### Search among crystals of space group P4_2/mmc for a target elastic constant C13

The search covers 8 crystals of space group P4_2/mmc, with a target elastic constant C13 of 163.4 GPa and a tolerance of 4.0 GPa. Calculations are made with PET-OMAD-S in UPET, one candidate at a time.

Values of volume per atom already calculated for the candidates are collected in the following table.

| candidate | volume per atom (Å³) |
|---|---|
| SrAgAs | 30.784 |
| PdS | 18.347 |
| AgSnAs | 25.291 |
| AgGeAs | 21.971 |
| PtS | 18.294 |
| Ti2AlW | 15.594 |
| AlWMo2 | 14.989 |
| PdO | 12.311 |

In choosing among the candidates, use is made of the observation that, for crystals of space group P4_2/mmc, a larger volume per atom mostly goes with a lower elastic constant C13.

An elastic constant C13 of 116.8 GPa is obtained for AlWMo2, the first candidate.

Since the value is too low, PdO is calculated next for its smaller volume per atom of 12.311 Å³. The result is 163.2 GPa.

This crystal is therefore the one that was sought, and the search ends.